## Screening crystals that contain tin for a target shear modulus

The task is to find which of 11 crystals that contain tin has a shear modulus of 16 GPa, within 3 GPa. The shear modulus is calculated for one candidate at a time with MACE-MPA-0 in MACE. The candidates and their volume per atom, known from earlier calculations, are as follows.

| candidate | volume per atom (Å³) |
|---|---|
| MgCu2Sn (P6_3/mmc) | 16.78 |
| Mg2SiSnN4 (Aem2) | 12.62 |
| InAg6Sn (P-6m2) | 19.25 |
| Sc2SiSnO7 (Cm) | 13.29 |
| Cd2Cu2Ag2GeSnSe8 (C2) | 26.38 |
| WSnS4 (Imma) | 22.19 |
| Sn3Te2 (P2_1/m) | 33.40 |
| Ge3Sn3P8 (R-3m) | 22.01 |
| SnSiO4 (Pmmm) | 10.43 |
| BaCaSn2O6 (P4/mmm) | 14.04 |
| Ni3Sn (Cu3Au type) | 12.89 |

Among crystals that contain tin, a larger volume per atom has in earlier results mostly gone with a lower shear modulus, and the choice is made accordingly.

1. WSnS4 is calculated first. Its shear modulus is 23 GPa.
2. With the value too high, the next choice is Cd2Cu2Ag2GeSnSe8, whose volume per atom of 26.38 Å³ is larger. The calculation gives 14 GPa.

The value is within the tolerance of the target, so this is the crystal that was looked for, and two runs were needed.